### Locating the pressure at which SiGePbC (P3m1) reaches the wanted mean nearest-neighbour distance

This search fixes the pressure for which SiGePbC (P3m1) reaches a mean nearest-neighbour distance of 2.2119 Å, give or take 0.0020 Å. Calculations: rev-vdW-DF2, VASP. We can run the calculations only at 0, 1.5, 3 and 6 GPa.

We start at 0 GPa and get 2.2319 Å.

We know that pressure usually brings the atoms closer together. With the value too high, the next setting is 3 GPa, and it returns 2.2128 Å. The value is close enough to 2.2119 Å, so the search closes after two runs.